At what pressure does the density of Cu (fcc) come to 9.700 g/cm³, within 0.030 g/cm³? This is settled by calculations with VASP 6.6.1 using PBEsol. It should be kept in mind that the available settings are limited to 0, 2.5, 5, 7.5 and 10 GPa.

The first run, at 0 GPa, gives 9.307 g/cm³. The result so far was too low, and since pressure raises the density, the next run used 2.5 GPa, which gave 9.443 g/cm³.

Linear estimation from the two most recent results places the target near 7.2 GPa. The closest setting on offer is 7.5 GPa, where the result is 9.695 g/cm³. The search is complete after three runs: 7.5 GPa gives 9.695 g/cm³, which meets the target.